We want the lattice parameter c of Ge3SnS4 (Pmmm) to equal 7.8057 Å, within 0.0040 Å. The setting we vary is the pressure. Each run is a SevenNet-l3i5 calculation in SevenNet. Only the following settings can be chosen for a run: 0, 0.5, 1 and 1.5 GPa.

We begin at 0 GPa. The first run gives 7.8582 Å.

The current value is too high. Here the physics helps, since pressure usually shortens the lattice parameters. The next setting is therefore 1 GPa. It gives 7.8143 Å.

The result got closer to the target. It still has not reached it. We go on to 1.5 GPa and get 7.7935 Å.

Between 1 GPa and 1.5 GPa there are no more settings to try. The target of 7.8057 Å sits between their two results. Both results fall outside the tolerance. We report 1 GPa as the closest, with 7.8143 Å. A straight line through both results meets the target near 1.21 GPa.